Our task is to locate the biaxial strain in the (010) plane that brings the density of AlB2N3 (Cmc2_1) to 3.501 g/cm³, within 0.008 g/cm³, by means of PBE calculations in VASP. Runs may be carried out at -1.6, -0.8, 0, +0.8 and +1.6 %, and at no other settings.

We begin at 0 %, which yields 3.422 g/cm³.
Because stretching a crystal usually lowers its density, a result that is too low tells us on which side of the current setting to look. The next run uses -0.8 % and yields 3.464 g/cm³.
A straight line through the last two runs reaches the target at about -1.50 %. The nearest available setting is -1.6 %, which gives 3.507 g/cm³.
This value is close enough to 3.501 g/cm³, and the search is complete after three runs.